Which share of Mo replaced by W gives Mo (bcc) a longitudinal speed of sound of 5.490 km/s? A deviation of up to 0.060 km/s is accepted. The longitudinal speed of sound is calculated with r2SCAN in the unnamed code. The choice of setting is limited to 0, 25, 50, 75 and 100 %.

Start at 0 %. This gives 6.548 km/s. The result is too high, and the first run sat at the edge of the range. So only one direction is left. Running 25 % gives 6.104 km/s. Assuming a straight line through the last two runs, the target falls at about 60 %. The nearest setting, 50 %, gives 5.764 km/s. The linear estimate from the last two runs is about 70 %. We take 75 %, the nearest available, and obtain 5.490 km/s. Close enough to the target of 5.490 km/s. The search ends after four runs.